The task: find, among 11 crystals that contain aluminium, one with a band gap of 4.819 eV, to within 0.200 eV. Each candidate is calculated separately with BLYP in SIESTA. These calculations start from structures relaxed with r2SCAN.

Known in advance: the mean atomic mass of each candidate. Here it is:

```
candidate	mean atomic mass (u)
Sc4Al3N7 (R-3m)	26
Al5GaN6 (P4/mmm)	24
LaAlO3 (cubic perovskite)	43
LaAlO3 (R-3c)	43
AlN (wurtzite)	20
AlCu7 (P-6m2)	59
AlN (zinc blende)	20
Al8SiCS2N4 (Amm2)	24
MgAl2AgAu2 (P-3m1)	97
ZrHfAlN3 (P3m1)	56
Sc3Al3Ga2In3BN12 (P3)	37
```

Among crystals that contain aluminium, earlier results link mean atomic mass and band gap: those with a higher mean atomic mass mostly have a smaller band gap. This helps us pick.

First candidate: LaAlO3 (cubic perovskite). Result: 3.685 eV.

Below the target. Next candidate: Sc4Al3N7, with a lower mean atomic mass of 26 u. Result: 0.514 eV.

For Sc4Al3N7, the value moved the wrong way. The mean atomic mass alone does not decide the result. We continue. Since the result is too low, we choose a crystal with a lower mean atomic mass. This is AlN (wurtzite), at 20 u. Its result is 4.719 eV.

This is the crystal we wanted. It took three runs.